Adjusting the share of Sn replaced by Hf to obtain a chosen mean nearest-neighbour distance for SnSe2 (single layer)

The question addressed by these PBE calculations in SIESTA is at which share of Sn replaced by Hf the mean nearest-neighbour distance of SnSe2 (single layer) equals 2.7009 Å, within a tolerance of 0.0020 Å. Only the settings 0, 25, 50, 75 and 100 % were available for the runs.

We start at 100 %, where the calculation yields 2.6953 Å. The opening run sat at one end of the available settings, and the value it produced was too low. The remaining candidates all lie on one side, so 75 % comes next. Its result is 2.7075 Å. Both neighbouring settings, 75 % and 100 %, miss the tolerance, although the target of 2.7009 Å lies between their results. The search therefore reports 100 % as the closest, with 2.6953 Å. Interpolating linearly between the two results gives an estimate of about 89 %.